There are 12 crystals that contain tin to choose from, and the aim is an effective electron mass of 0.21 mₑ, within 0.01 mₑ. Each candidate's effective electron mass is computed separately at the rev-vdW-DF2 level in CP2K. From earlier work, the minimum direct gap is available for each of the candidates, and is collected in the following table.

```
candidate    structure  minimum direct gap (eV)
SnBrCl            Cmmm                      2.1
PtSnS4            P3m1                      1.3
GeSnS2             R3m                      0.3
SrSnO3            Imma                      1.5
HfSn2Se3S3        P3m1                      0.8
SnPb2Te2Se        P3m1                      0.3
Ge4SnTe4S          R3m                      0.6
ZrPt2SnS8           P2                      1.2
SnPbI2Br2           Pm                      1.9
Nb2Sn3S10         C2/m                      0.5
Sn3N4            I-43d                      0.4
Ge3SnTe2Se2         Pm                      0.6
```

In earlier results for crystals that contain tin, the minimum direct gaps and effective electron masses have mostly risen together, a larger minimum direct gap usually meaning a larger effective electron mass. The selection follows this pattern.

For HfSn2Se3S3, the first crystal calculated, the effective electron mass is 0.46 mₑ.

Being too high, the result points towards a smaller minimum direct gap. The choice falls on SnPb2Te2Se (0.3 eV), which gives 0.11 mₑ.

A straight line through the last two results puts the target at a minimum direct gap of about 0.4 eV. Of the remaining candidates, Sn3N4 comes nearest (0.4 eV), and it gives 0.21 mₑ.

The target of 0.21 mₑ is matched to within the tolerance, and the search among the crystals stops here.